### Search over strain along [100] under uniaxial stress for a set volume per atom in Nb6W (Fmmm)

Calculations with MACE-MPA-0, run in MACE 0.3.16, are used to find the strain along [100] under uniaxial stress at which Nb6W (Fmmm) has a volume per atom of 17.85 Å³ to within 0.01 Å³. The available settings are limited to -2.4, -1.2, 0, +1.2 and +2.4 %.

The first run, at 0 %, gives 17.92 Å³. −2.4 % is chosen next because the value is too high and stretching a crystal usually gives it more volume. It gives 17.79 Å³. The straight line through the two most recent runs meets the target at about −1.3 %. At −1.2 %, the nearest setting, the result is 17.85 Å³. That meets the target of 17.85 Å³ within the tolerance, and the search stops after three runs.